Among 13 crystals that contain scandium, a crystal with an effective hole mass of 1.42 mₑ within 0.04 mₑ is sought. The candidates are calculated one after another with PBE in VASP.

The minimum direct gap of each candidate, known from earlier calculations, is listed in the following table.

```
candidate	structure	minimum direct gap (eV)
Sc2AlInN4	Cmmm	0.93
ScAl2Ga3N6	Cm	2.66
YSc2AlN4	I-4m2	0.45
ScAl2BP4	P3m1	0.82
Y2ScInN4	R3m	1.53
Sc2PbB2S7	R32	2.24
Sc2GaInO6	P-3m1	1.99
Y6ScInN8	P2/m	0.52
Sc2AlInN4	I-4m2	1.57
MgSc4ZnO8	F-43m	3.51
Y2ScInN4	Pmmm	0.65
YSc2In2N5	R-3m	1.83
ScGaN2	Pna2_1	3.27
```

Among crystals that contain scandium, a larger minimum direct gap has been found in earlier results to go mostly with a larger effective hole mass, and the selection was guided accordingly. A value of 0.34 mₑ is found for the first candidate, Y2ScInN4 (Pmmm). The value is too low, and Sc2AlInN4 (I-4m2), having a larger minimum direct gap of 1.57 eV, is therefore examined. It gives 0.71 mₑ. A straight line through the last two results places the target at a minimum direct gap of about 3.34 eV. Of the remaining candidates, ScGaN2 comes nearest (3.27 eV) and gives 6.83 mₑ. The last two results, joined by a straight line, indicate a minimum direct gap of approximately 1.77 eV. The candidate closest to this, YSc2In2N5 (1.83 eV), gives 0.43 mₑ. Linear estimation based on the previous two results points to a minimum direct gap of about 2.05 eV. Accordingly, Sc2GaInO6, with 1.99 eV, is calculated next, giving 0.67 mₑ. To raise the result, a crystal with a larger minimum direct gap is selected: Sc2PbB2S7 (2.24 eV). Its calculation yields 1.41 mₑ. This crystal meets the target within the tolerance and is thus the one being looked for.